Our task is to find a crystal. It should have a minimum direct gap of 2.11 eV, within 0.10 eV. The candidates are 13 crystals that contain aluminium, and we calculate them one by one with PBE+D4 in VASP.

We already know the volume per atom for every candidate from earlier calculations. Here they are.

| candidate | structure | volume per atom (Å³) |
|---|---|---|
| Al5CuS8 | F-43m | 17.3 |
| AlGa2N3 | P3m1 | 11.1 |
| NaAlTe2 | I4/mcm | 27.8 |
| GaAlN2 | Pmc2_1 | 10.9 |
| AlGa4SbAs4 | Imm2 | 23.9 |
| Al5AuS8 | F-43m | 18.1 |
| AlIn2P3 | P3m1 | 23.7 |
| LaAl2BiO6 | R32 | 10.9 |
| LiAlO2 | R-3m | 8.0 |
| AlBiS3 | P3m1 | 23.6 |
| AlAs | zinc blende | 22.8 |
| AlIn2Sb3 | P3m1 | 32.9 |
| Sr2AlSbO6 | Fm-3m | 11.9 |

The volume per atom is a good guide here. For crystals that contain aluminium, earlier results show that a larger volume per atom mostly means a smaller minimum direct gap. We choose candidates with this in mind.

We start with AlIn2Sb3. The calculation gives 0.15 eV. This result is too low. So we pick a crystal with a smaller volume per atom. We choose AlBiS3, whose volume per atom is 23.6 Å³. It gives 1.62 eV. A straight line through the last two results puts the target at a volume per atom of about 20.5 Å³. Of the remaining candidates, AlAs comes nearest (22.8 Å³), and it gives 2.03 eV. Here we have found the crystal we were looking for. No more candidates need checking.